This memo records a search for the share of N replaced by O at which AlB2PN2 (Cm) reaches a distance to the site's neighbours of 1.386 Å, give or take 0.002 Å. All runs use PBE+D3(BJ) in the unnamed plane-wave code. The settings open to me are 0, 5, 8.33 and 12.5 %. Nothing in between can be run.

A first calculation at 12.5 % yields 1.423 Å. The first run was at the end of the setting range, and its value was too high. With only one direction left, I moved to 5 %, which gave 1.417 Å.

Closer, but still short of the target. Going further, to 0 %, gives 1.387 Å. The result is within tolerance of the target, so no further runs are needed. Total: three runs.